# Adjustment of the in-plane stress of Hf2Pd (I4/mmm) by variation of biaxial strain in the (001) plane

The aim is to find the biaxial strain in the (001) plane at which the in-plane stress of Hf2Pd (I4/mmm) reaches 0.9 GPa, within 0.2 GPa. This is determined by calculations with PBE in CP2K. The runs are restricted to the settings -1, -0.5, +0.5 and +1 %.

An initial calculation at +1 % resulted in 1.7 GPa.

As the result is too high and more stretching needs more tensile stress, the search was moved accordingly. With +0.5 %, 0.9 GPa was obtained.

The required value of 0.9 GPa is reproduced within the tolerance. No further settings were tried.